### A worked example: screening crystals that contain selenium by density

The task is to pick, from 13 crystals that contain selenium, a crystal whose density is 5.743 g/cm³, give or take 0.070 g/cm³. Each candidate is calculated in turn with PBE, using VASP. For each candidate, the mean atomic mass is already available. The table below lists it.

| candidate | mean atomic mass (u) |
|---|---|
| Ge2TeSe (Pm) | 88.0 |
| ZnSnSe2 (I4/mcm) | 85.5 |
| TiTaTe2Se2 (Pm) | 107.0 |
| Ge2SeS (Pmmn) | 64.1 |
| Be4SeS3 (P-43m) | 26.4 |
| Zr2As3Se (P4mm) | 81.0 |
| In2TeSe (Pmn2_1) | 109.1 |
| Cd3PbSe4 (R3m) | 107.5 |
| Sc4Se3N (Pm-3m) | 53.8 |
| In2HgSe4 (I-4) | 106.6 |
| Zn2Hg2TeSe3 (Fmm2) | 112.1 |
| Ge3SnSe3S (R3m) | 75.7 |
| BiSb3Te3Se3 (Cm) | 119.4 |

When we choose among the candidates, a pattern from earlier results helps. In crystals that contain selenium, those with a higher mean atomic mass mostly also have a higher density.

1. To begin, we calculate Cd3PbSe4 and obtain a density of 5.538 g/cm³.
2. Too low. So the next pick has a higher mean atomic mass. Zn2Hg2TeSe3, with 112.1 u, gives 6.541 g/cm³.
3. To bring the value down, a crystal with a lower mean atomic mass is needed. In2TeSe, with a mean atomic mass of 109.1 u, gives 5.722 g/cm³.

The calculation for In2TeSe gives 5.722 g/cm³, which is close enough to 5.743 g/cm³. We are done after three runs.